Task: find the pressure at which LiZn3B (P6/mmm) has a change in volume per atom of −5.34 % (tolerance 0.50 %). Calculations are run with MACE-MPA-0 in MACE. The available settings are limited to 3, 6, 9 and 12 GPa.

The search begins at 9 GPa, which gives −12.23 %. Result too low. A second setting, 12 GPa, is tested to fix the direction. It gives −14.68 %. The last two runs, joined by a straight line, put the target near 0.6 GPa. At 3 GPa, the nearest available setting, −5.66 % is obtained. This is within the tolerance, and the search ends.